**Finding a crystal with a given Young's modulus among crystals that contain niobium**

PET-OMat-S calculations in UPET are run on 9 crystals that contain niobium, one at a time, until one shows a Young's modulus of 373.0 GPa within 10.0 GPa.

The formation energy of every candidate is known from earlier calculations and listed below.

| candidate | formation energy (eV/atom) |
|---|---|
| Nb2CoCu (Pm) | 0.0236 |
| Zr2TaNbN4 (P-6m2) | −1.4276 |
| NbW3Si8 (Immm) | −0.3643 |
| NbV2Al (Ama2) | −0.1212 |
| Ta2NbP3 (P-6) | −0.3532 |
| Ta3NbP4 (C2) | −0.9379 |
| TaNb5CN2 (Cm) | −0.7564 |
| Ta2NbGe6 (C222) | −0.2693 |
| TaNb2P3 (Imm2) | −0.9636 |

Earlier results for crystals that contain niobium show that those with a higher formation energy mostly have a lower Young's modulus. This guides the choice.

For Nb2CoCu, the first candidate, the calculated Young's modulus is 168.9 GPa. The value is too low. Moving to a lower formation energy, we take TaNb2P3, whose formation energy is −0.9636 eV/atom, and obtain 276.6 GPa. This is too low, so the next candidate has a lower formation energy: Zr2TaNbN4, at −1.4276 eV/atom. It gives 376.5 GPa. With this result, the crystal fits the target of 373.0 GPa, and no further candidates are needed. The search took three runs.